**Crystals that contain aluminium screened by band gap**

The aim was to find which of 9 crystals that contain aluminium had a band gap of 3.112 eV, within 0.100 eV. The band gap was calculated for one candidate at a time with PW91 in VASP. Before these calculations, all structures were relaxed with PBE.

The mean atomic mass of every candidate was already known and is listed below.

```
candidate,mean atomic mass (u)
YAlO3 (I4/mcm),32.78
LaAlO3 (I4/mcm),42.78
Al2AsP (Cm),39.96
MgAl2Cu (Cmcm),35.45
GaAlAs2 (Pmn2_1),61.64
Sc4Al3Cu (Im-3m),40.54
GaAlN2 (Pca2_1),31.18
Al3InO6 (Cm),29.18
AlBN2 (P3m1),16.45
```

Earlier results for crystals that contain aluminium showed that those with a higher mean atomic mass mostly had a smaller band gap. This guided the choice of candidates.

The first candidate was AlBN2, with a band gap of 4.244 eV. The result was above the target, and the next candidate was chosen with a higher mean atomic mass. This was Al3InO6 (29.18 u), which gave 3.093 eV. This was the crystal that had been looked for, and the search ended after two runs.